Sought: the biaxial strain in the (001) plane at which Fe7CoNi5Pd (P4mm) has a volume per atom of 11.662 Å³, within 0.008 Å³. Calculated with MACE-MPA-0 in MACE 0.3.16. Calculations can be run at -1.5, -1, -0.5 and 0 % only.

The search starts at 0 %, with a result of 11.828 Å³. The current value is too high. It is known that stretching a crystal usually gives it more volume. The next setting is therefore -0.5 %, giving 11.774 Å³. By a straight line through the last two runs, the target lies near -1.54 %. At -1.5 %, the nearest available setting, the result is 11.659 Å³. That is close enough to the target, so the search stops here.